Using PBEsol as run in VASP, calculations are performed for ZrTiPb2O6 (P4/mmm) at several values of the pressure until its lattice parameter c lies within 0.0040 Å of 7.9717 Å. The calculations are possible at the settings 0, 1.5, 3 and 4.5 GPa and at no others.

At 1.5 GPa, the first run gives a value of 8.0021 Å.
So far the value is too high. Since pressure usually shortens the lattice parameters, the next setting should lie on the side that corrects this, and 3 GPa was chosen. It gave 7.9811 Å.
The last step went in the right direction but not far enough, so the next run is made further on, at 4.5 GPa. It gives 7.9608 Å.
No available setting meets the target. The neighbouring settings 3 GPa and 4.5 GPa give results on either side of 7.9717 Å, but both lie outside the tolerance. Of the two, 3 GPa comes closer, with 7.9811 Å, and a linear interpolation between them places the target at about 3.7 GPa.